Worked exercise: using PBE in Quantum ESPRESSO, determine the pressure for which the volume per atom of Mn2CoNi (Pmmm) equals 10.97 Å³ to within 0.03 Å³. It should be borne in mind that the computations are limited to 0, 4, 8 and 12 GPa.

We begin at 0 GPa and obtain 11.20 Å³. It is known that pressure lowers the volume per atom. With the present result too high, that points us towards 4 GPa, and the calculation there gives 10.95 Å³. This lies within the tolerance, so we are finished after two runs. Interpolated between the runs, the setting for exactly 10.97 Å³ comes out at about 3.68 GPa.